For YCl3 (P6_3/m), we looked for the strain along [0001] under uniaxial stress at which the band gap was 5.382 eV, give or take 0.009 eV. We ran HSE06@PBE in GPAW at one setting after another. The structures used here came from an earlier relaxation with r2SCAN. We could only run calculations at -2.4, -1.6, -0.8 and 0 %, so we limited the search to these settings.

The first run, at 0 %, gave 5.448 eV. We had started at one end of the range, and the result there was already too high. Because no setting lay further out on that side, the search could only continue in the other direction. The next run used -1.6 % and returned 5.355 eV. A straight line through the last two runs reached the target at about -1.14 %. The nearest setting available was -0.8 %, which gave 5.400 eV. No available setting gave a value within the tolerance. The target of 5.382 eV was between the results for -1.6 % and -0.8 %, and since these two were neighbours, there was nothing left to test between them. We recorded -0.8 % as the closest, with 5.400 eV, and noted that a straight line between the two results crossed the target at about -1.12 %.